### Searching crystals of four elements for a target longitudinal speed of sound

Which of 12 crystals of four elements has a longitudinal speed of sound of 5.17 km/s, within 0.20 km/s? The longitudinal speed of sound is calculated with PBE in ABINIT, one candidate at a time.

Earlier calculations give the following mean nearest-neighbour distance for each of the candidates.

| candidate | structure | mean nearest-neighbour distance (Å) |
|---|---|---|
| ScAl2InN4 | P3m1 | 1.962 |
| AlGaSbP | P3m1 | 2.469 |
| ScSnSe2I | I-4m2 | 2.781 |
| BaCaZr2O6 | Fm-3m | 2.267 |
| CsKICl | R3m | 3.445 |
| CsRbICl | P4mm | 3.451 |
| Mg4SiSnO8 | F-43m | 1.886 |
| MgZn2SeS2 | P3m1 | 2.407 |
| Li6BrClO2 | P4/mmm | 2.120 |
| YScInN3 | P3m1 | 2.332 |
| HfTiPb2O6 | Fm-3m | 2.165 |
| AlGaSbAs | P3m1 | 2.554 |

Since earlier results for crystals of four elements show that those with a larger mean nearest-neighbour distance mostly have a lower longitudinal speed of sound, the mean nearest-neighbour distance of each candidate offered a guide to where its longitudinal speed of sound would lie.

CsRbICl is calculated first. Its longitudinal speed of sound is 2.13 km/s.

This is too low, so a crystal with a smaller mean nearest-neighbour distance is next: AlGaSbAs, whose mean nearest-neighbour distance is 2.554 Å. It gives 4.67 km/s.

A straight line through the last two results puts the target at a mean nearest-neighbour distance of about 2.377 Å. Of the candidates left, MgZn2SeS2 comes nearest (2.407 Å), and it gives 5.04 km/s.

This is the crystal sought, since its result meets the target of 5.17 km/s.